A crystal with the wanted effective electron mass among crystals that contain tellurium

Which of these 12 crystals that contain tellurium has an effective electron mass of 0.67 mₑ, within 0.01 mₑ? The effective electron mass is calculated with revPBE in FLEUR, one candidate at a time. The crystal structures were relaxed with PBEsol before these calculations.

Earlier calculations give the band gap of each candidate, listed below.

| candidate | band gap (eV) |
|---|---|
| Ca4Te3S (Pm-3m) | 1.66 |
| ZnCdTe2 (P3m1) | 0.99 |
| Sr2ZnTeO6 (Fm-3m) | 1.55 |
| Ca2TeS (P4/mmm) | 1.76 |
| B2Te5 (I4/m) | 0.65 |
| Ca4TeS3 (Pm-3m) | 2.07 |
| Zn2TeS (P3m1) | 0.43 |
| LaTeF (P4/nmm) | 0.57 |
| BaSrZnTeO6 (F-43m) | 1.27 |
| CaTe (rock salt) | 1.50 |
| Zn3CdTe4 (Cm) | 1.16 |
| Cs2TeCl6 (Fm-3m) | 2.69 |

Earlier results for crystals that contain tellurium show that those with a larger band gap mostly have a larger effective electron mass. This helps decide which candidate to try next.

First up is LaTeF. Its effective electron mass comes out at 0.43 mₑ. Too low. We move to a larger band gap and try CaTe (1.50 eV), which gives 0.35 mₑ. The rule of thumb fails for CaTe, whose result is further from the target. So the band gap alone isn't enough, and the search continues. Since that is too low, we pick Cs2TeCl6, whose band gap is larger at 2.69 eV. Its result is 0.67 mₑ. So this is the crystal we were looking for.